Which of 8 crystals that contain niobium has a longitudinal speed of sound of 8.6 km/s, within 0.2 km/s? The longitudinal speed of sound is calculated with PBEsol in VASP, one candidate at a time.

The following table collects the volume per atom of the candidates from earlier calculations.

```
candidate          volume per atom (Å³)
NbMo3N4 (P-6m2)                    10.0
SrCaNb2O6 (Fm-3m)                  12.8
TaNb (P2_1/m)                      17.6
NbAg3TeS3 (R3m)                    26.9
NbVC2 (P4/mmm)                     10.0
TiNbRu6 (P4/mmm)                   14.0
TiNb (CsCl type)                   16.7
Zr2NbCN2 (P3m1)                    11.6
```

To choose among the candidates, we use what earlier results for crystals that contain niobium show: a larger volume per atom mostly comes with a lower longitudinal speed of sound. We begin with Zr2NbCN2. Its longitudinal speed of sound comes out as 8.2 km/s. Because this is too low, we try NbMo3N4, which has a smaller volume per atom (10.0 Å³), and obtain 8.7 km/s. This is close enough to 8.6 km/s, so this crystal is the answer to the search.